This brief records a search for the share of P replaced by N that brings the lattice parameter c of GaP (R-3m) to 6.700 Å, to within 0.050 Å, using PBEsol as implemented in the unnamed code. Results can be obtained at 0, 16.7, 66.7, 83.3 and 100 %. Intermediate or additional settings are not available.

At 83.3 %, the initial calculation yields 5.934 Å. The value falls short of the target, and one run alone does not indicate the direction of change. A second run at 66.7 % yields 6.064 Å. Moving further in the same direction, the next run is made at 16.7 %, with the result 6.521 Å. The last step went in the right direction but not far enough, so 0 % is tried next. It gives 6.731 Å. With this result inside the tolerance, the search stops. An interpolation between the runs places the exact value of 6.700 Å at approximately 2.5 %.